Which of 15 crystals that contain nickel has a density of 8.3 g/cm³, within 0.2 g/cm³? The density is calculated with PET-OMat-S in UPET, one candidate at a time.

The mean atomic mass of each candidate is already known:

```
candidate           mean atomic mass (u)
CoNiSiGe (Pm)                       54.6
NiPd (Pmmn)                         82.6
Ni3AgN (Pm-3m)                      59.6
Ni2Pt2Si3Ge (Pm)                    83.1
Al7NiPt2Ru4 (P4mm)                  74.4
NiRu2 (Immm)                        86.9
BaNiTeS (Pmm2)                      88.9
Nb6ZnNi (Pm-3)                      85.2
NbNiGe2 (P4/nmm)                    74.2
AlNi6Si (P4/mmm)                    50.9
NiAs2 (Pa-3)                        69.5
NiPdPtSi6 (Imm2)                    58.7
ZnNiAuPt (F-43m)                   129.0
Co2Ni2RuSi10 (R3m)                  41.1
NiCu (P3m1)                         61.1
```

Earlier results for crystals that contain nickel show that those with a higher mean atomic mass mostly have a higher density. This guides the choice among the candidates. Starting with ZnNiAuPt, the result is 14.8 g/cm³. To lower the result, a crystal with a lower mean atomic mass is taken: NbNiGe2 (74.2 u). Its result is 8.1 g/cm³. The result lies within the tolerance, so this crystal is the one sought. The search took two runs.